**A step-by-step search among films that contain silver for a target work function**

We have 11 films that contain silver. We want one with a work function of 3.17 eV, give or take 0.06 eV. Each candidate is calculated separately with PBEsol in VASP 6.6.1.

We already know the mean nearest-neighbour distance for every candidate from earlier calculations. Here they are.

```
candidate	crystal structure	film	mean nearest-neighbour distance (Å)
Ag2PdSn(11-20)	P3m1	7.7 Å	2.6758
CoAg2Sn(100)	P4/nmm	4.1 Å	2.5694
Mg2Ag(001)	I4/mmm	10.1 Å	2.8125
AgAu(11-20)	R-3m	4.3 Å	2.7998
Mg3Ag3Au2(0001)	–	9 Å, Mg at the surface	2.8435
Ag6Au(11-20)	R-3	11.4 Å	2.7960
MgAgSb(110)	half-Heusler	9.2 Å	2.7440
Ag2PdO2(010)	Immm	6.7 Å	2.1185
Ag3Au(11-20)	R-3m	7.2 Å	2.7865
CrAgTeSe(11-20)	R3m	8.6 Å	2.4654
Ca2ZnAg(010)	Amm2	8.1 Å	2.8491
```

Earlier results for films that contain silver show a trend. Those with a larger mean nearest-neighbour distance mostly have a smaller work function. We use this to guide our choice.

Let us begin with AgAu(11-20). Its work function is 4.87 eV. The value lies above the target. The next candidate should have a larger mean nearest-neighbour distance. Ca2ZnAg(010) has 2.8491 Å, and it gives 3.17 eV. So this crystal matches the target of 3.17 eV. We can stop the search now.